### Searching crystals of space group Pmn2_1 for a chosen minimum direct gap

Which of 10 crystals of space group Pmn2_1 has a minimum direct gap of 1.15 eV, to within 0.05 eV? We calculate the minimum direct gap for one candidate at a time, using PBE+D3(BJ) in GPAW 26.7.0.

Earlier calculations provide the following values of the volume per atom for the candidates.

| candidate | volume per atom (Å³) |
|---|---|
| SnSeS | 24.029 |
| WMoSe3S | 19.161 |
| Al2AsP | 21.513 |
| AlAuSe2 | 23.277 |
| Bi2PICl2 | 30.744 |
| AlGaS3 | 22.232 |
| W2Se3S | 19.209 |
| PbO | 19.049 |
| Al2SbAs | 25.724 |
| AlGaO3 | 13.887 |

We can use earlier results for crystals of space group Pmn2_1 here: those with a larger volume per atom mostly have a smaller minimum direct gap, so this guides the choice.

We begin with SnSeS, which gives a minimum direct gap of 0.66 eV. The result is below the target, so the next candidate should have a smaller volume per atom. We choose W2Se3S, with 19.209 Å³, and get 1.14 eV. The result is near enough to 1.15 eV, and this crystal is the one we wanted.